Aim: find the biaxial strain in the plane normal to [001] at which SnSe2 (2H-MoS2 type) has a volume per atom of 24.01 Å³ (tolerance 0.10 Å³). Method: PBE+D3(BJ), run in the unnamed code. Only -4.92, -1.24, 0 and +3.68 % can be run, and nothing else is available.

First run at 0 %: 24.41 Å³. As the value is too high and stretching a crystal usually gives it more volume, the search moves to −1.24 %. This gives 23.96 Å³. That meets the target of 24.01 Å³ within tolerance. No further runs needed.